### Finding a crystal with a given maximum zone-centre phonon frequency without LO shift among crystals of three elements

The target is a maximum zone-centre phonon frequency without LO shift of 389 cm⁻¹, within 20 cm⁻¹. The candidates are 11 crystals of three elements. Each is calculated in turn with SevenNet-l3i5+D3(BJ) in SevenNet.

From earlier calculations we have the following mean nearest-neighbour distances.

| candidate | mean nearest-neighbour distance (Å) |
|---|---|
| Sc5AlN6 (P2/m) | 2.180 |
| NaAlS2 (I4_1/amd) | 2.361 |
| LaH2F (P6/mmm) | 2.331 |
| In2TeSe (P6_3mc) | 2.761 |
| PtSnS4 (P2/m) | 2.441 |
| Ge3Sn3N8 (Pm) | 1.902 |
| LaLuO3 (P3m1) | 2.276 |
| Li2BiCl5 (I4/m) | 2.433 |
| MgTiO3 (cubic perovskite) | 2.068 |
| MgSiAs2 (I-42d) | 2.421 |
| LaScF6 (P-3m1) | 2.221 |

Earlier results for crystals of three elements show a pattern. Those with a larger mean nearest-neighbour distance mostly have a lower maximum zone-centre phonon frequency without LO shift. This guides the choice.

1. The search begins with PtSnS4. It gives 316 cm⁻¹.
2. Too low. The next candidate needs a smaller mean nearest-neighbour distance. We take MgSiAs2, at 2.421 Å. The result is 375 cm⁻¹.

The result meets 389 cm⁻¹. So this crystal is the answer.